Screening crystals of two elements for a specified effective electron mass

Among 13 crystals of two elements, an effective electron mass of 0.255 mₑ (tolerance 0.030 mₑ) is sought. Each candidate is calculated in turn with rSCAN using VASP 6.6.1.

Earlier calculations give the minimum direct gap of each candidate:

```
candidate	structure	minimum direct gap (eV)
HfO2	Pnma	3.9
AlP	zinc blende	3.9
Mg2C3	Pnnm	3.0
InP	zinc blende	1.0
RbO	Immm	2.3
HfO2	rutile	4.5
Si3Ge7	R3m	0.8
CdTe	wurtzite	1.1
CaCl2	fluorite	5.3
GeO2	P4_2/mnm	2.3
BaSe	rock salt	2.6
BN	wurtzite	9.0
Al2O3	R-3c	7.2
```

Earlier results for crystals of two elements show that those with a larger minimum direct gap mostly have a larger effective electron mass. This guides the choice.

The first candidate is CaCl2, with a calculated effective electron mass of 0.782 mₑ. To bring the value down, Si3Ge7 is taken next, with a smaller minimum direct gap of 0.8 eV. It gives 0.233 mₑ. It matches the target of 0.255 mₑ. Search complete after two runs.